In this section, the pressure was sought at which the density of TiVO4 (I-4m2) reached 4.219 g/cm³ to within 0.020 g/cm³. The runs were made with PBEsol in VASP. Only the settings 0, 4, 8, 12 and 16 GPa were open to calculation.

The search began at 0 GPa, where the value came out at 4.115 g/cm³.

The current result was too low. As pressure raises the density, the setting was moved to 8 GPa, where the value came out at 4.327 g/cm³.

By a linear estimate through the last two points, the target lay at about 3.9 GPa. At 4 GPa, the nearest setting that could be used, the result was 4.220 g/cm³.

This result met the target of 4.219 g/cm³ within the tolerance, which ended the search after three runs.